Finding the strain along [100] under uniaxial stress at which Ga2O3 (C2/m) reaches a wanted band gap

At which strain along [100] under uniaxial stress does the band gap of Ga2O3 (C2/m) reach 1.99 eV, within 0.01 eV? We answer this with PBE calculations in VASP 6.6.1. Runs can be performed at -2, -1, 0, +1 and +2 %, but not at any intermediate setting.

The first calculation, at 0 %, yields 1.96 eV. Too low so far. To see which way to move, we add a run at +1 %, giving 1.94 eV. The last step went the wrong way, so we try -1 %, on the other side, which gives 1.99 eV. This lies within the tolerance, which completes the search.